**Screening crystals of space group R3 that contain oxygen by minimum direct gap**

Among 15 crystals of space group R3 that contain oxygen, we look for a minimum direct gap of 5.2 eV, with a tolerance of 0.1 eV. The minimum direct gap is calculated with PW91 in FLEUR MaX-R8.1, one crystal after another. The structures used here come from an earlier relaxation with PBE. Below, each candidate is shown with its mean atomic mass, which is known beforehand.

```
candidate  mean atomic mass (u)
Li2TaNbO6                 38.37
Mg2SiSnO6                 29.14
Mg2SiGeO6                 24.53
ScIn3O6                   48.54
AlGaIn2O6                 42.23
Sc2AlBiO6                 42.19
AlGa3O6                   33.21
Sc3AlO6                   25.78
Sc3InO6                   34.57
Al3GaO6                   24.67
ScAl3O6                   22.19
Li2NbBiO6                 41.18
Mg2TiGeO6                 26.51
Mg2HfGeO6                 39.57
LuSc2AlO6                 38.79
```

Earlier work on crystals of space group R3 that contain oxygen shows that their minimum direct gaps mostly fall as their mean atomic masses grow, so the mean atomic mass of a candidate is a fair guide to its minimum direct gap.

The first candidate is Sc2AlBiO6, and its minimum direct gap comes out as 2.7 eV. Too low, so we pick a lower mean atomic mass. For ScAl3O6, with 22.19 u, we get 5.2 eV. This is the crystal we were after, which ends the search after two runs.